## Finding a wanted minimum direct gap within crystals of two elements

The target was a minimum direct gap of 5.909 eV, within 0.200 eV, among 13 crystals of two elements. Calculations used revPBE in Quantum ESPRESSO, one candidate at a time. The calculations used structures relaxed beforehand with PBEsol. Each candidate's mean atomic mass was available in advance and is tabulated here.

```
candidate  structure  mean atomic mass (u)
SiO2        P4_12_12                  20.0
ZnO         wurtzite                  40.7
GaP         wurtzite                  50.3
MgO             R-3m                  20.2
AgI        rock salt                 117.4
SnSe2          I-42d                  92.2
SiGe7           P3m1                  67.1
ZnSe        wurtzite                  72.2
MgO         P4_2/mnm                  20.2
SiC         wurtzite                  20.0
TiO2          P3_121                  26.6
SiO2          P6_522                  20.0
GaSb        wurtzite                  95.7
```

The search drew on earlier results for crystals of two elements, in which a higher mean atomic mass mostly coincided with a smaller minimum direct gap. First, GaSb was calculated. Its minimum direct gap came out as 0.174 eV. Below target, so the search moved to a lower mean atomic mass: SiO2 (P4_12_12) (20.0 u) gave 5.857 eV. With this result inside the tolerance, the crystal was identified and no further candidates were examined. The search used two runs.